### Biaxial strain in the (0001) plane as a route to a target density in SiGe9 (R3m)

Task: find the biaxial strain in the (0001) plane that gives SiGe9 (R3m) a density of 5.36 g/cm³, within 0.01 g/cm³. The answer comes from Tersoff calculations done in LAMMPS. The available settings are -3.6, -2.4, -1.2 and 0 %, and no others can be run.

The first run, at 0 %, gives 5.07 g/cm³. So far the result is too low. It is known that stretching a crystal usually lowers its density. This points to -1.2 % as the next setting, which gives 5.16 g/cm³. A linear estimate from the last two runs points to about -3.9 %. The closest setting on offer is -3.6 %. It gives 5.36 g/cm³. This is within the tolerance. The search is complete.